For Ti2N2O (Cmc2_1), the mean nearest-neighbour distance depends on the share of Ti replaced by Ge. The aim is a mean nearest-neighbour distance of 1.8461 Å, within 0.0020 Å. We calculate it with PBEsol in GPAW. Calculations are available only at the following settings: 0, 25, 50, 75 and 100 %.

A first calculation at 75 % yields 1.8086 Å. So far the value is too low. To learn which way to go, we calculate at 25 % as well. This gives 1.8241 Å. The last step went the right way, but not far enough. The next run is at 0 %, further on. It gives 1.8449 Å. The target of 1.8461 Å is thus met. The search required three runs.